The target is a mean nearest-neighbour distance of 2.4516 Å ± 0.0020 Å for Zn4TeSeS2 (P3m1). The strain along [0001] under uniaxial stress is varied and each setting is evaluated with PET-OMat-S in UPET 0.3.1. Calculations are available only at the following settings: 0, +1.5, +3 and +4.5 %.

The first setting, 0 %, yields 2.4256 Å. It is known that stretching a crystal usually moves its atoms apart. As the value so far is too low, the search moves to +1.5 %, which gives 2.4392 Å. A linear fit to the two most recent results places the target near +2.9 %. At +3 %, the nearest setting available, the result is 2.4526 Å. With this result inside the tolerance, the search concludes after three runs.